### Picking a crystal by its volume per atom: a look at crystals of space group R-3

The search is for one of 13 crystals of space group R-3 with a volume per atom of 17.2 Å³, give or take 0.9 Å³. Each candidate is calculated in turn with PBE in VASP. What we already know is the mean atomic mass of each crystal:

| candidate | mean atomic mass (u) |
|---|---|
| Si6C | 26 |
| SnF3 | 44 |
| Mo3Se4 | 86 |
| Hf2SnTe6 | 138 |
| ZrPdTe3 | 116 |
| Ga6GeTe | 77 |
| Sb | 122 |
| Al6Ir | 51 |
| SnH | 60 |
| Sr | 88 |
| Be | 9 |
| B3Br | 28 |
| InB3 | 37 |

Among crystals of space group R-3, a higher mean atomic mass has mostly gone together with a larger volume per atom in earlier results. That helps decide which candidate to try. Sr goes first, and its volume per atom comes out at 61.0 Å³. The value lies above the target. A crystal with a lower mean atomic mass should help, so Be (9 u) is next, giving 8.8 Å³. A linear estimate from the last two results points to a mean atomic mass near 22 u. Of those still untested, Si6C is closest at 26 u, and it comes out at 16.9 Å³. That matches the target of 17.2 Å³, so this crystal is the one the search was after.